Picking a crystal by its band gap: a look at crystals that contain barium

Among 11 crystals that contain barium, we calculate the band gap of one candidate at a time with PBE in Quantum ESPRESSO 7.5, looking for one within 0.10 eV of 2.35 eV.

Previous calculations provide a starting point: the formation energy of each candidate, shown here.

```
candidate    structure  formation energy (eV/atom)
Ba2CdGeO5         Pmm2                       -1.83
Ba6HfTiO10       I-42m                       -2.88
Ba2SnO4           Pbam                       -2.20
Ba2ScNbO6         Amm2                       -3.07
BaZnPdAs2         C2/m                       -0.67
BaLiTiH6         F-43m                       -0.20
Ba3SrZr4O12         Pm                       -3.28
Ba3Ru2O7        I4/mmm                       -1.92
BaHfFe2O6          R32                       -2.00
Ba2MgBr6         P-3m1                       -1.97
BaSrAlGa7           Cm                       -0.41
```

Earlier results for crystals that contain barium offer a useful guide: those with a higher formation energy mostly have a smaller band gap.

BaLiTiH6 goes first, and its band gap comes out at 0.00 eV. Since the value falls short, we look for a lower formation energy and choose BaHfFe2O6, with -2.00 eV/atom. Its result is 0.00 eV. The result is below the target, so we turn to a crystal with a lower formation energy, namely Ba3SrZr4O12 (-3.28 eV/atom), which gives 3.34 eV. The linear estimate from the last two results is a formation energy of about -2.90 eV/atom. That makes Ba6HfTiO10, with -2.88 eV/atom, the nearest remaining match, and it gives 2.87 eV. The last two results, joined by a straight line, reach the target at a formation energy of about -2.44 eV/atom. Among the remaining crystals, Ba2SnO4 is nearest with -2.20 eV/atom, giving 1.97 eV. The trail ends here without a match. The pattern in the data points to a formation energy somewhere between -2.88 eV/atom and -2.20 eV/atom, but no candidate that is still untested lies in that range. Of the crystals we did try, Ba2SnO4 came nearest, with 1.97 eV.